From a set of 14 crystals of three elements, a crystal with a volume per atom of 12.176 Å³, within 1.000 Å³, is to be found. For this, PBE calculations in Quantum ESPRESSO are carried out on one candidate after another. The mean atomic mass is already known for each candidate and is listed in the following table.

```
candidate     structure  mean atomic mass (u)
SiSnS4            F-43m                    46
AlInTe2            R-3m                    99
NaBiO2             C2/m                    66
ZrHf2N2             R3m                    95
HgPd2Pt            C2/m                   152
Rb2SnBr6          Fm-3m                    85
Sc4AlN5          I4/mmm                    28
MnAl4Cu            I422                    38
YPO4           I4_1/amd                    31
Zr4HfSe10          R-3m                    89
Zr2GaSi3           C2/m                    56
CaZn3O4            Amm2                    38
LiScO2            P-6m2                    21
LiMgN      half-Heusler                    15
```

In earlier results for crystals of three elements, the volumes per atom and mean atomic masses mostly rise together: a higher mean atomic mass goes with a larger volume per atom. The search draws on this. The search starts with ZrHf2N2, for which the calculation gives 14.220 Å³. This is above the target, so a crystal with a lower mean atomic mass is taken next. The choice is Zr4HfSe10, whose mean atomic mass is 89 u, and it gives 23.703 Å³. Against the expected tendency, Zr4HfSe10 takes the result further from the target. The mean atomic mass evidently does not determine the outcome alone, and the search goes on. Since the value exceeds the target, the next candidate should have a lower mean atomic mass. The calculation for SiSnS4, whose mean atomic mass is 46 u, gives 50.207 Å³. The result for SiSnS4 departs from the expected trend and lies further from the target. This indicates that the mean atomic mass alone does not govern the outcome. The search proceeds nonetheless. To bring the result down, a candidate with a lower mean atomic mass is needed. The next calculation is for LiMgN, with a mean atomic mass of 15 u, and gives 10.434 Å³. The straight line defined by the two most recent results reaches the target at a mean atomic mass near 16 u. Accordingly, LiScO2 is calculated next, its mean atomic mass of 21 u being the closest among those left. The result is 11.528 Å³. This lies within the tolerance, and the crystal is accordingly the one being looked for.